## Shortest interatomic distance of CuInS2 (chalcopyrite) and the pressure required for a given value

Which pressure gives CuInS2 (chalcopyrite) a shortest interatomic distance of 2.347 Å, to a tolerance of 0.006 Å? Runs with PBE in the unnamed code settle the question. Calculations are available at the following settings only: -2, -1, 0, 1.8, 9, 18, 30, 45 and 60 GPa.

At 0 GPa, the starting point, the result is 2.328 Å. The search has so far produced a value that is too low. Because pressure usually brings the atoms closer together, it proceeds to −1 GPa, where the result is 2.343 Å. This falls within the tolerance of the target, so the search ends.